Finding the pressure that gives NbC (rock salt) the wanted elastic constant C11

At which pressure does the elastic constant C11 of NbC (rock salt) reach 601.1 GPa, within 3.0 GPa? We answer this with PET-OMAD-S calculations in UPET. We can run the calculations only at 0, 2, 4 and 6 GPa.

Our first run uses 0 GPa and returns 535.1 GPa.

Our first run sits at an extreme setting, and its value comes out too low. Only settings on one side remain, so we try 2 GPa next, which gives 555.1 GPa.

A straight line through the last two points meets the target at roughly 6.6 GPa. At 6 GPa, the nearest setting, we get 599.9 GPa.

This meets the target of 601.1 GPa within the tolerance, which ends the search after three runs.